## Finding the biaxial strain in the (001) plane that gives Ni2Pd2SiGe3 (Pm) a chosen density

We seek the biaxial strain in the (001) plane at which Ni2Pd2SiGe3 (Pm) has a density of 8.13 g/cm³, to within 0.01 g/cm³, and we use PBE in VASP to find it. The setting must come from the list -3, -2, -1 and 0 %, as these are the only values at which a run is possible.

At 0 %, the starting point, the calculation yields 8.07 g/cm³.

So far the value is too low. Given that stretching a crystal usually lowers its density, the search turns to -1 %, where the calculation yields 8.14 g/cm³.

The value falls within the tolerance, which concludes the search.